Runs with PET-OMat-S in UPET determine at which strain along [0001] under uniaxial stress the volume per atom of Ga2NiO4 (R3m) comes to 10.768 Å³, within 0.006 Å³. Runs are possible only at the following settings: 0, +0.75, +1.5 and +2.25 %.

A first run at 0 % yields 10.654 Å³. So far the result is too low, and because stretching a crystal usually gives it more volume, the search moves to +0.75 %: 10.692 Å³. By a straight line through the last two runs, the target lies near +2.25 %. At +2.25 %, the nearest available setting, the result is 10.771 Å³. This meets the target within the tolerance. The search ends after three runs.